**Screening crystals that contain sulfur by band gap**

This search uses mBJ in VASP to calculate the band gap of 13 crystals that contain sulfur, one at a time, until one comes to 3.4 eV within 0.2 eV. Structure relaxation was done separately, with r2SCAN, ahead of the calculations reported here.

Already known for all candidates is the mean atomic mass, listed below.

```
candidate	structure	mean atomic mass (u)
MgAlInTe2S2	C2	69.35
Ag2SO4	Fddd	44.54
Sn4Te3S	Pm-3m	111.21
Ge2TeS	P4/mmm	76.23
NaCdAgSiS4	I-4	49.95
LiAlS2	I-42d	24.51
Na3SbSeS3	R3m	45.74
LiCdAgSiS4	I-4	47.94
ZnAu2SnS4	I-42m	88.28
Mg2SeS	R3m	39.91
BeCdSeS	Pmm2	58.11
TlS	I4/mcm	118.22
LaTa2AlS8	C2	65.36
```

Among crystals that contain sulfur, a higher mean atomic mass has mostly gone with a smaller band gap in earlier results. That is used here to pick candidates.

1. For the first candidate, LiCdAgSiS4, the calculated band gap is 2.8 eV.
2. Below target. Next is Ag2SO4, chosen for its lower mean atomic mass (44.54 u), and it gives 3.4 eV.

This crystal fits the target, and the search ends here.